# Minimum direct gap of Zn2SeS (P3m1) as a function of pressure

Sought here is the pressure at which Zn2SeS (P3m1) attains a minimum direct gap of 1.633 eV, within 0.005 eV, as calculated with PBE+D3 in Quantum ESPRESSO. At present, runs can be set up at 0, 0.5, 1, 1.5 and 2 GPa only.

The search begins at 0 GPa, which gives 1.537 eV. Because the opening run already used the outermost setting and came out too low, the search could move in one direction only. The next run used 1 GPa, with the result 1.588 eV. From a linear estimate through the last two runs, the target lies at about 1.88 GPa. The closest setting, 2 GPa, gives 1.636 eV. This lies within the tolerance, and the search ends here.